### NbWSe3S (P3m1): finding the biaxial strain in the (0001) plane that gives a target density of states near the Fermi level

This study searches for the biaxial strain in the (0001) plane that brings the density of states near the Fermi level of NbWSe3S (P3m1) to 0.50 states/eV per atom, to within 0.01 states/eV per atom, using PBE+D3(BJ) calculations in VASP. Runs can be performed at -3, -2, -1 and 0 %, and at no settings in between.

Starting from -1 %, the first result is 0.47 states/eV per atom.

As the result is too low and the direction of change is not yet known, we try -2 % next and obtain 0.50 states/eV per atom. This meets the target of 0.50 states/eV per atom within the tolerance, so the search stops after two runs.